## Finding the pressure that gives Ru (hcp) a chosen mean nearest-neighbour distance

At what pressure does the mean nearest-neighbour distance of Ru (hcp) reach 2.656 Å, within 0.003 Å? We answer this with calculations using GFN1-xTB in tblite. Only the following settings are available for runs: 0, 4, 8, 12 and 16 GPa.

A first calculation at 0 GPa yields 2.687 Å. At this stage the value is too high. Physics helps with the next step: pressure usually brings the atoms closer together. We therefore choose 4 GPa, which gives 2.672 Å. The linear estimate from the last two runs is about 8.3 GPa. The nearest setting we can use is 8 GPa, and it yields 2.658 Å. This result is close enough to the target of 2.656 Å, and we stop here after three runs.